### Selecting among crystals that contain tantalum by formation energy

This section records a search among 9 crystals that contain tantalum for one with a formation energy of −0.407 eV/atom, with a tolerance of 0.080 eV/atom. Candidates are calculated one after another with PBE using Quantum ESPRESSO 7.5. For every candidate, the mean atomic mass is known in advance:

| candidate | mean atomic mass (u) |
|---|---|
| TaVN (P3m1) | 82 |
| TaVSe5 (Pmn2_1) | 90 |
| TaBiSe4 (C2/c) | 118 |
| TaNb2WB4 (R3m) | 74 |
| TaMoN2 (P6_3/mmc) | 76 |
| Cs2TaNbO6 (P4/mmm) | 64 |
| TaMo2 (Fmmm) | 124 |
| TaO2 (rutile) | 71 |
| Ta3S2O2 (Pm) | 91 |

In earlier results for crystals that contain tantalum, a higher formation energy was mostly found where the mean atomic mass was higher. This relation, limited to crystals that contain tantalum, is used to select candidates.

1. First, TaO2 is calculated, giving a formation energy of −2.568 eV/atom.
2. This is too low, so the next candidate has a higher mean atomic mass: TaMo2, with 124 u. It gives −0.087 eV/atom.
3. Joining the last two results by a straight line gives a mean atomic mass of about 117 u for the target. TaBiSe4, with 118 u, is the closest of those remaining and gives −0.480 eV/atom.

The search therefore ends here, after three runs, with this crystal as the answer.